This part of the report searches 14 crystals that contain gallium for one with a minimum direct gap of 3.845 eV, within 0.100 eV, and the minimum direct gap of each candidate is calculated in turn with HSE06 in VASP. For the structures, I used geometries that had been relaxed earlier with r2SCAN.

Since the mean atomic mass is already available for every candidate, it is given in the following table.

| candidate | mean atomic mass (u) |
|---|---|
| ZnAlGaSe4 (I-4) | 68.3 |
| NaGaS2 (I-42d) | 39.2 |
| AlGa4As5 (R3m) | 68.0 |
| Al2GaBiAs2 (I-4m2) | 80.4 |
| Al4GaP5 (I-4) | 33.3 |
| Sc6AlGaN8 (C2) | 29.9 |
| ScGa3O6 (Cm) | 35.0 |
| Ga5P4N (Imm2) | 48.7 |
| Al2GaAs2P (I-4m2) | 50.8 |
| Mg2Al3GaO8 (R-3m) | 23.4 |
| NbGaPt (half-Heusler) | 119.2 |
| Ga2AgAsSe2 (I-4m2) | 80.0 |
| AlGa2InSb4 (Pmm2) | 96.0 |
| AlGa2P3 (I-4m2) | 43.2 |

Among crystals that contain gallium, previous results suggest that when the mean atomic mass is higher, the minimum direct gap is mostly smaller, so this relation was used to select candidates.

1. I started with Al2GaAs2P, and its minimum direct gap comes out as 2.210 eV.
2. This is too low, so the next candidate should have a lower mean atomic mass: Mg2Al3GaO8, with a mean atomic mass of 23.4 u, which gives 6.464 eV.
3. According to a straight line through the last two results, a mean atomic mass of about 40.3 u should meet the target. The closest of the remaining crystals is NaGaS2, with 39.2 u, which gives 3.829 eV.

This meets the target of 3.845 eV within the tolerance, so the search ends with this crystal after three runs.